I searched 8 crystals that contain lead for a band gap of 1.7 eV, allowing 0.1 eV either way, calculating one candidate at a time with r2SCAN in the unnamed code. Earlier calculations give the shortest interatomic distance for all candidates. I list them below.

```
candidate         structure  shortest distance (Å)
PbTiO3                 P4mm                  1.741
PbTe              rock salt                  3.267
PbF2               fluorite                  2.564
PbS               rock salt                  2.987
PbSe              rock salt                  3.089
PbZrO3                 Amm2                  2.016
PbS                P6_3/mmc                  2.888
PbTiO3     cubic perovskite                  1.968
```

Among crystals that contain lead, the earlier calculations mostly pair a larger shortest interatomic distance with a smaller band gap. I applied this rule only to crystals that contain lead when choosing the next candidate.

I calculated PbSe first. The result was 0.7 eV. That is too low, so I moved to a crystal with a smaller shortest interatomic distance: PbF2, at 2.564 Å. It gave 4.9 eV. A straight line through the last two results puts the target at a shortest interatomic distance of about 2.964 Å. Of the candidates left, PbS (rock salt) comes nearest with 2.987 Å, and it gave 0.7 eV. A linear estimate from the last two results points to a shortest interatomic distance of about 2.886 Å. Among those left, PbS (P6_3/mmc) with 2.888 Å comes closest, and its result was 1.7 eV. Since this result is within the tolerance, I stopped here. This is the crystal the search was for.